Screening of crystals of space group P6_3/m for a specified density

The task is to find which of 13 crystals of space group P6_3/m has a density of 9.47 g/cm³, to within 0.20 g/cm³. The density is calculated for one candidate at a time with PBE in GPAW. For guidance, the mean atomic mass of each candidate, already known, is tabulated below.

```
candidate  mean atomic mass (u)
Nb3S4                      58.1
Si3N4                      20.0
InMo3Te3                  112.2
Sn3N4                      58.9
InMo3Se3                   91.4
NaMo3Se3                   78.3
Sb3Te4                    125.1
Ge3P4                      48.8
V3Te4                      94.7
Ta3Te4                    150.5
Sb3S4                      70.5
Ta3S4                      95.9
Si3Sb4                     81.6
```

The selection draws on earlier results for crystals of space group P6_3/m, in which a higher mean atomic mass has mostly been accompanied by a higher density.

The first calculation, for Sb3S4, yields 4.57 g/cm³.

The value falls short of the target. We therefore moved to Ta3Te4, whose mean atomic mass is higher at 150.5 u, and obtained 9.55 g/cm³.

This crystal fits the target, and the search stops here.